The aim was to find which of 13 crystals that contain silicon had a density of states near the Fermi level of 0.573 states/eV per atom, within 0.020 states/eV per atom. The density of states near the Fermi level was calculated with PBE+D3(BJ) in GPAW, one candidate at a time. The volume per atom of each candidate was known from earlier calculations and is listed in the table below.

```
candidate     structure  volume per atom (Å³)
CaSi2            P6/mmm                19.661
Ni2Pt3Si3Ge2       Cmmm                14.559
SiC           rock salt                 8.161
HgSiSeC             R3m                20.032
SrAlSi            P-6m2                24.130
SiC           NiAs type                 8.302
SiSn2O2           I-4m2                18.726
BaSi2            P6/mmm                24.389
SiGeP2Cl2          Pmm2                23.653
SiSnTe           P4/nmm                23.813
CuSiN2            P-6m2                10.767
BeSiTeC             R3m                15.990
Ba3Si          P6_3/mcm                53.222
```

In earlier results for crystals that contain silicon, those with a larger volume per atom had mostly shown a higher density of states near the Fermi level. The candidates were selected on this basis.

First, Ba3Si was calculated, giving 1.529 states/eV per atom. The result exceeded the target, and SiSnTe, whose volume per atom was 23.813 Å³, was chosen for its smaller volume per atom. It gave 0.413 states/eV per atom. Following a straight line through the two latest results, the target lay at a volume per atom of about 28.029 Å³. BaSi2, at 24.389 Å³, was the nearest of those left and gave 0.582 states/eV per atom. With this result, the crystal that had been sought was found after three runs.